So here's the problem: for Sc4InN5 (C2/m), what strain along [100] under uniaxial stress gives a transverse strain of 0.43 %, to within 0.04 %? We'll work it out with PBEsol calculations in VASP. Runs exist for -2, -1, +1 and +2 %. Those are the only settings we can pick from.

Our first setting is +2 %, and it gives -0.38 %. The current value is too low. It is known that a crystal that is stretched in one direction usually shrinks across it. Following that, the next setting is -1 %, with a result of 0.21 %. A linear estimate from the last two points puts the target near -2.1 %. So we go to -2 %, the closest available setting, and get 0.43 %. That meets the target of 0.43 % within the tolerance. The search took three runs in total.